This search asks which of 10 crystals that contain sulfur reaches an effective electron mass of 0.969 mₑ, with a tolerance of 0.020 mₑ. The calculations use rSCAN in GPAW 26.7.0 and treat the candidates one by one. Before we start, it helps to look at what earlier calculations tell us. The following table gives the band gap for each candidate.

| candidate | structure | band gap (eV) |
|---|---|---|
| CdS | wurtzite | 1.588 |
| Cu3SbS4 | I-43m | 0.536 |
| SrAl2B2S7 | R32 | 2.792 |
| KYS2 | R-3m | 2.718 |
| KInS2 | R-3m | 2.492 |
| ZnHgS2 | P3m1 | 0.866 |
| Li2GeS3 | Cmc2_1 | 2.788 |
| ZnS | zinc blende | 2.720 |
| Ag2GeS3 | Cmc2_1 | 0.883 |
| MgHgS2 | P3m1 | 1.242 |

To choose among the candidates, we rely on earlier results for crystals that contain sulfur. In those, a larger band gap has mostly been accompanied by a larger effective electron mass.

Our first choice is Ag2GeS3. Its effective electron mass turns out to be 0.170 mₑ.

To bring the value up toward the target, we pick a crystal with a larger band gap, namely SrAl2B2S7 with 2.792 eV. It yields 0.960 mₑ.

So this is the crystal we were looking for, with a result close enough to 0.969 mₑ. The search took two runs.